This entry records the search for the strain along [0001] under uniaxial stress at which the volume per atom of MoN (NiAs type) reaches 9.825 Å³, within 0.008 Å³. Each run is a PBEsol calculation performed in SIESTA 5.4.2. Calculations are available only at the following settings: -4.5, -3, -1.5 and 0 %.

Starting at -4.5 %, the value obtained is 9.658 Å³. So far the result is too low. It is known that stretching a crystal usually gives it more volume. The search therefore moves to -1.5 %, which yields 9.763 Å³.

The straight line defined by the last two runs meets the target at approximately +0.3 %. The next run is therefore made at 0 %, the nearest available setting, giving 9.826 Å³. The result is within the tolerance, so no further run is needed. In total, three runs were made.